### Biaxial strain in the (010) plane required for a given mean nearest-neighbour distance in ScInO3 (C2/m)

The aim is the biaxial strain in the (010) plane giving ScInO3 (C2/m) a mean nearest-neighbour distance of 2.080 Å, within 0.002 Å, found by PBE calculations in VASP. The computed data cover only the settings 0, +1, +2 and +3 %.

A first calculation at 0 % yields 2.070 Å.

The result is too low, and because stretching a crystal usually moves its atoms apart, the correction points toward +1 %. The run there gives 2.080 Å.

As this lies within the tolerance, no further runs are needed. The search took two runs.